Among 15 crystals of space group I-42m, a crystal is sought with a formation energy of -2.1481 eV/atom, within a tolerance of 0.1000 eV/atom. The formation energy of each candidate is calculated in turn with optB88-vdW, using SIESTA 5.4.2. The candidates, together with their mean nearest-neighbour distances from earlier calculations, are listed below.

```
candidate   mean nearest-neighbour distance (Å)
NaMn2InS4                                  2.45
Cu2HgSnSe4                                 2.52
HfTi3O8                                    1.91
Hf3TiO8                                    1.99
ScTi2AuO6                                  2.05
NaMn2InSe4                                 2.58
Mg2InCuS4                                  2.40
Mg2InAgSe4                                 2.61
ScTi2CuO6                                  2.02
ScTi2AgO6                                  2.05
NaMn2InTe4                                 2.77
CaRu2PbO6                                  2.10
Ca2InAgSe4                                 2.70
BaCaRu2O6                                  2.13
Mg2ScCuS4                                  2.40
```

Earlier results for crystals of space group I-42m show that those with a larger mean nearest-neighbour distance mostly have a higher formation energy, and this guides the choice of candidates.

The first candidate is ScTi2AgO6, for which the formation energy comes out as -2.9599 eV/atom. To raise the result, the search moves to a larger mean nearest-neighbour distance, selecting BaCaRu2O6 (2.13 Å). The value obtained is -2.1517 eV/atom. This identifies the crystal sought, and the search concludes after two runs.